Finding the shear strain between [001] and [110] that gives MgSe (zinc blende) a target band gap

The task is to find the shear strain between [001] and [110] at which MgSe (zinc blende) has a band gap of 4.94 eV, to within 0.01 eV. The calculations use GLLB-SC in GPAW 26.7.0. The crystal structures were relaxed beforehand with a different method, HSE06. Only 0, +1.12, +2.25 and +3.38 % can be chosen as settings for a run.

Our first calculation is at 0 %. It gives 4.99 eV.
The first run used a setting at one end of the range, and its value came out too high. That leaves only settings on one side, so the next run uses +1.12 %, which gives 4.93 eV.
Since this lies within the tolerance, we stop here.
Interpolated between the runs, exactly 4.94 eV corresponds to about +0.93 %.